The aim is to find the pressure at which the lattice parameter b of Sr2PtS2O2 (Imm2) equals 4.547 Å to within 0.006 Å. I use PET-OMat-S calculations carried out with UPET. Only the settings 0, 3, 6 and 9 GPa could be computed, so the answer has to be chosen from among them.

A first calculation at 0 GPa results in 4.593 Å.

At this point my result was too high. It is known that pressure usually shortens the lattice parameters, so the next setting I chose was 3 GPa, and it yielded 4.545 Å. This is close enough to 4.547 Å to meet the tolerance, and I stopped there.